Which strain along [110] under uniaxial stress gives MgS (rock salt) a volume per atom of 17.93 Å³, to within 0.02 Å³? We find out by calculating with SevenNet-0 in SevenNet 0.13.0. The runs are limited to -3, -1.5, 0, +1.5 and +3 %, and nothing in between.

We begin with 0 %, which gives 17.82 Å³. Right now we are too low. Here the physics helps: stretching a crystal usually gives it more volume. That points us to +1.5 %, which gives 17.94 Å³. That is within the tolerance, so we stop here after two runs. Reading between the runs, we'd reach exactly 17.93 Å³ at about +1.37 %.